# Search among elemental crystals for a target Young's modulus

The target was a Young's modulus of 118 GPa, within 4 GPa, among 12 elemental crystals. Calculations used PET-OMat-S in UPET, one candidate at a time. For reference, the candidates' mean nearest-neighbour distances from earlier calculations were as follows.

```
candidate  structure  mean nearest-neighbour distance (Å)
Ge               fcc                                 3.01
Pt               fcc                                 2.81
Fe               hcp                                 2.41
Ta               bcc                                 2.87
Ge              Ia-3                                 2.48
Ge           diamond                                 2.50
S              Pm-3m                                 2.58
Sb              R-3m                                 2.95
Li               fcc                                 3.05
Sc               fcc                                 3.27
Ge          I4_1/amd                                 2.66
V                bcc                                 2.59
```

Earlier data on elemental crystals linked a larger mean nearest-neighbour distance with a lower Young's modulus in most cases. This relation, limited to elemental crystals, directed the search.

First, Sb was calculated. Its Young's modulus came out as 50 GPa. Below target, so the search moved to a smaller mean nearest-neighbour distance: Ge (I4_1/amd) (2.66 Å) gave 118 GPa. The match was found here, after two runs.